The question is which biaxial strain in the (001) plane brings the minimum direct gap of FeF2 (rutile) to 1.227 eV, within 0.008 eV. Calculations with r2SCAN in VASP 6.6.1 answer it. Runs are possible only at -1, 0, +1 and +2 %.

The first run, at −1 %, gives 1.275 eV. The first setting lay at the edge of the range. The resulting value was too high. The search could only continue in one direction. It continued with +1 %. The value there is 1.167 eV.

The linear estimate from the last two runs is about −0.1 %. The closest setting on offer is 0 %. The result is 1.223 eV. This run, at 0 %, hits the target with 1.223 eV.